Screening crystals that contain nitrogen for a target maximum zone-centre phonon frequency without LO shift

To find which of 12 crystals that contain nitrogen has a maximum zone-centre phonon frequency without LO shift of 912 cm⁻¹ within 9 cm⁻¹, candidates are calculated one at a time with PET-OMat-S+D3(BJ) in UPET 0.3.1. Earlier calculations provide the mean nearest-neighbour distance for all candidates, shown in the table.

```
candidate	structure	mean nearest-neighbour distance (Å)
Si3Ge3N8	C2	1.76
YScGa2N4	P4mm	2.04
ZnCdNCl	P3m1	2.12
ScInN2	P-4m2	2.12
Sc6AlInN8	Pmmm	2.17
MgGeN2	P3m1	1.88
Y2ScAlN4	C2/m	2.24
ScAl5N6	C2/m	2.00
ScAlInN3	P2_1	1.97
Ti2BrN2Cl	R3m	2.23
Hf2BrN2Cl	R3m	2.34
Al2Ga3InN6	Cm	1.93
```

Among crystals that contain nitrogen, a larger mean nearest-neighbour distance has mostly gone with a lower maximum zone-centre phonon frequency without LO shift in earlier results, and the search uses this as a guide.

The first candidate is Y2ScAlN4, with a maximum zone-centre phonon frequency without LO shift of 622 cm⁻¹. Since the value is too low, the search turns to a smaller mean nearest-neighbour distance, choosing Si3Ge3N8 (1.76 Å). It gives 913 cm⁻¹. This crystal is the one that was looked for, so the search ends after two runs.